Step by step: screening oxygen-doped crystals for their substitution energy

Here we search 14 oxygen-doped crystals for one with a substitution energy of 4.14 eV, with a tolerance of 0.20 eV. Each step is an r2SCAN calculation in VASP 6.6.1 for a single candidate.

From earlier calculations, we already know the distance to the site's neighbours of each candidate. They are listed here.

| candidate | crystal structure | defect | mean distance to neighbours (Å) |
|---|---|---|---|
| LiHF2 | R-3m | O-doped, cell of 32 atoms | 1.0411 |
| In3P2N | Pm | O-doped, cell of 24 atoms | 2.3184 |
| Hf3CN2 | P2/m | O-doped, cell of 24 atoms | 2.3371 |
| MoB2 | P6/mmm | O-doped, cell of 24 atoms | 1.7823 |
| SiGe5N8 | Pm | O-doped, cell of 28 atoms | 1.9238 |
| GaInN2 | R3m | O-doped, cell of 28 atoms | 2.1258 |
| Y2Sc3N5 | Immm | O-doped, cell of 30 atoms | 2.3673 |
| Li3N | P6/mmm | O-doped, cell of 32 atoms | 2.0765 |
| SrHfB2C2 | P-3m1 | O-doped, cell of 24 atoms | 1.9863 |
| HfTiCN | P4mm | O-doped, cell of 32 atoms | 2.2856 |
| TaNb3P4 | C2 | O-doped, cell of 32 atoms | 2.4542 |
| Ge3N4 | P31c | O-doped, cell of 28 atoms | 1.9145 |
| ScInN2 | P2/m | O-doped, cell of 24 atoms | 2.3483 |
| Ti8N5 | P-4m2 | O-doped, cell of 26 atoms | 2.1243 |

Earlier results tell us something helpful about oxygen-doped crystals: those with a larger distance to the site's neighbours mostly have a lower substitution energy. We let this guide the search.

First up is O-doped SrHfB2C2, for which we obtain −0.65 eV.

Too low. The next candidate should have a smaller distance to the site's neighbours, so we take O-doped LiHF2, at 1.0411 Å, and get 4.25 eV.

This crystal matches the target closely enough, and the search is complete.